Which of the films with (001) faces has the wanted ionisation energy

Here's a search through 9 films with (001) faces for an ionisation energy of 5.036 eV (tolerance 0.090 eV). Each ionisation energy is an r2SCAN calculation in GPAW, done one candidate at a time. These are the band gap values from earlier calculations, one per candidate:

| candidate | crystal structure | film | band gap (eV) |
|---|---|---|---|
| InAs(001) | Pa-3 | 11.3 Å | 0.607 |
| KSbS2(001) | C2/c | 8.8 Å | 1.614 |
| CsGaS2(001) | C2/c | 8.3 Å | 3.187 |
| TaVO5(001) | P2_1/m | 12.4 Å | 0.768 |
| YAsO4(001) | I4_1/a | 11.1 Å | 4.619 |
| Hf2N2O(001) | C2/c | 9.6 Å | 0.963 |
| SnO2(001) | P4_2/mnm | 8.0 Å | 1.100 |
| AlGaS3(001) | C2/m | 6.8 Å | 2.418 |
| GaAs(001) | Pa-3 | 10.4 Å | 0.934 |

Among films with (001) faces, the earlier data show band gap and ionisation energy mostly rising together: a larger band gap usually means a higher ionisation energy. The choice of candidates follows that.

1. Starting with SnO2(001), the calculated ionisation energy is 6.703 eV.
2. That's too high, so next is a crystal with a smaller band gap: TaVO5(001), at 0.768 eV. It gives 6.127 eV.
3. Too high. Moving to a smaller band gap, the next candidate is InAs(001) (0.607 eV), which gives 5.008 eV.

This one meets the target of 5.036 eV, so the search ends here after three runs.